Problem: 8 crystals that contain sulfur are candidates for a Fermi velocity of 3.869 ×10⁵ m/s, within 0.200 ×10⁵ m/s. We calculate them one by one with LDA in Quantum ESPRESSO. The structures had been relaxed beforehand with a different method, r2SCAN.

The table below lists the mean atomic mass of each candidate, known in advance.

```
candidate	structure	mean atomic mass (u)
KS	P6_3/mmc	35.6
ScS	rock salt	38.5
ZnS	rock salt	48.7
KS	NiAs type	35.6
GaAuS2	P-3m1	82.7
Pt2SeS	P4/mmm	125.3
NbS	NiAs type	62.5
KS	rock salt	35.6
```

Use the trend found earlier for crystals that contain sulfur: a higher mean atomic mass mostly means a higher Fermi velocity.

The search begins with KS (NiAs type), giving 2.716 ×10⁵ m/s.

The result is below the target, so we move to a higher mean atomic mass and take ZnS, at 48.7 u. Result: 3.751 ×10⁵ m/s.

Its value matches 3.869 ×10⁵ m/s within the tolerance, so this is the crystal looked for.